Among 15 crystals that contain magnesium, the aim is to find a crystal with a maximum zone-centre phonon frequency without LO shift of 796.1 cm⁻¹, within 30.0 cm⁻¹. Each candidate is calculated in turn, using MACE-MPA-0+D3(BJ) in MACE. Earlier calculations already provide the bulk modulus for every candidate, and these values are collected in the following table.

```
candidate   structure  bulk modulus (GPa)
MgScGaO4         Imma               163.7
MgZn4Te5          R3m                50.0
Mg4HfTiS8      P222_1                70.1
MgSn5O6          Pmm2                51.5
MgZn2CdS4          Pm                68.9
MgSiO3           R-3c               107.0
MgSc2SiO6       P-6m2               174.5
MgZnSn2O6          R3               158.8
Li2MgO2         P-3m1               115.9
MgZnCl4          P2/m                19.8
Mg4ZnO5        I4/mmm               162.8
MgZnCd2S4        P3m1                60.5
MgZn4CdO6          Cm               122.7
MgZn3CdSe5        R3m                55.9
MgZnCd2Se4         Cm                49.1
```

For crystals that contain magnesium, a higher bulk modulus has mostly been found together with a higher maximum zone-centre phonon frequency without LO shift in earlier results. The search uses this to decide which candidate to calculate next.

The first calculation, for MgZn3CdSe5, yields 316.6 cm⁻¹. The result falls short of the target, so the search moves to MgZnSn2O6, whose bulk modulus of 158.8 GPa is higher. It gives 613.0 cm⁻¹. This is too low, so the next candidate should have a higher bulk modulus. The choice is MgSc2SiO6, whose bulk modulus is 174.5 GPa, and it gives 1030.7 cm⁻¹. Drawing a straight line through the two most recent results places the target near a bulk modulus of 165.7 GPa. The nearest remaining crystal is MgScGaO4, at 163.7 GPa, which yields 637.8 cm⁻¹. After four runs, the workflow stops without a crystal that meets the target of 796.1 cm⁻¹. The results and the search rule both point to a bulk modulus between 163.7 GPa and 174.5 GPa, but no candidate left untried lies there. Of the crystals computed, MgScGaO4 came nearest, with 637.8 cm⁻¹.